The goal is a band gap of 1.298 eV, within 0.060 eV, and the candidates are 9 crystals that contain phosphorus. Calculations with WC in Elk 10.4.9 are done for one candidate at a time. Before these calculations, the structures were relaxed with PBE.

Each candidate's mean atomic mass is already available and is shown in the table below.

| candidate | mean atomic mass (u) |
|---|---|
| GaIn2As2P (Imm2) | 80.0 |
| Al2GaAs2P (P3m1) | 50.8 |
| ScRuP (P-62m) | 59.0 |
| Al4AsP3 (P-43m) | 34.5 |
| GaIn2Sb2P (P3m1) | 95.6 |
| Ga2In2SbAs2P (C2) | 84.0 |
| K2Ca2AsP (P4mm) | 44.0 |
| AlP (wurtzite) | 29.0 |
| Al4As3P (P-43m) | 45.5 |

The selection is guided by a trend seen in earlier results for crystals that contain phosphorus: a higher mean atomic mass mostly comes with a smaller band gap.

1. First, AlP is calculated, giving 1.851 eV.
2. The result is above the target. We therefore move to a crystal with a higher mean atomic mass, namely Al4As3P (45.5 u), which gives 1.273 eV.

With this result, the search for a crystal near 1.298 eV is complete.